Selecting from crystals that contain strontium by maximum zone-centre phonon frequency without LO shift

Among 9 crystals that contain strontium, the search looks for a maximum zone-centre phonon frequency without LO shift of 761 cm⁻¹, within 30 cm⁻¹. Each candidate is calculated in turn with MACE-MPA-0 in MACE. Known mean nearest-neighbour distance of the candidates, from earlier calculations, is listed below.

<table>
<tr><th>candidate</th><th>mean nearest-neighbour distance (Å)</th></tr>
<tr><td>SrCaO2 (P-3m1)</td><td>2.51</td></tr>
<tr><td>SrCeH6 (R-3m)</td><td>2.16</td></tr>
<tr><td>SrCuSO (Cmcm)</td><td>2.16</td></tr>
<tr><td>SrHfNi2Sb2 (R3m)</td><td>2.64</td></tr>
<tr><td>SrSnS3 (P6_3mc)</td><td>2.66</td></tr>
<tr><td>SrNb2PbO6 (I-42m)</td><td>2.19</td></tr>
<tr><td>BaSrRu2O6 (Amm2)</td><td>2.15</td></tr>
<tr><td>K2SrC2O6 (R-3m)</td><td>1.70</td></tr>
<tr><td>BaSrO4 (I422)</td><td>1.93</td></tr>
</table>

The choice is guided by earlier results for crystals that contain strontium: where the mean nearest-neighbour distance is larger, the maximum zone-centre phonon frequency without LO shift is mostly lower.

SrCuSO is run first and yields 479 cm⁻¹. Too low, so next is BaSrO4, with its smaller mean nearest-neighbour distance (1.93 Å). It comes out at 804 cm⁻¹. That is too high, so a crystal with a larger mean nearest-neighbour distance is next: BaSrRu2O6, at 2.15 Å. It gives 526 cm⁻¹. No match found. The expected mean nearest-neighbour distance runs from 1.93 Å to 2.15 Å, based on the results so far and the search rule. No untried candidate lies in this interval. The nearest result was that of BaSrO4, at 804 cm⁻¹.